Calculations with PBEsol in VASP 6.6.1 are used to determine the pressure at which the minimum direct gap of RuAs2 (Pnnm) equals 0.822 eV, within 0.005 eV. The settings at which a calculation may be performed are restricted to 0, 4, 8 and 16 GPa.

The search is begun at 0 GPa, where 0.795 eV is found. A result that is too low was obtained at the extreme setting used first. Hence only the settings on the remaining side need be considered. With 4 GPa, the value 0.823 eV is found. The result agrees with the target within the tolerance, so the search is stopped after two runs.